The question addressed was at which biaxial strain in the (0001) plane the in-plane stress of AlGa2InO6 (P-3m1) attains 2.5 GPa, within 0.3 GPa. It was answered by PBEsol calculations performed with VASP 6.6.1. No runs can be carried out except at -1, -0.5, +0.5 and +1 %.

At +1 %, a value of 3.6 GPa was obtained in the first run.
A value that is too high has been obtained up to this point. Since more stretching needs more tensile stress, the setting +0.5 % is selected next, and the result is 1.9 GPa.
The search is ended without a suitable setting. For the neighbouring settings +0.5 % and +1 %, results on either side of 2.5 GPa were obtained, and neither lies within the tolerance. The nearest result, 1.9 GPa, was given by +0.5 %. Linear interpolation between the two places the target at about +0.68 %.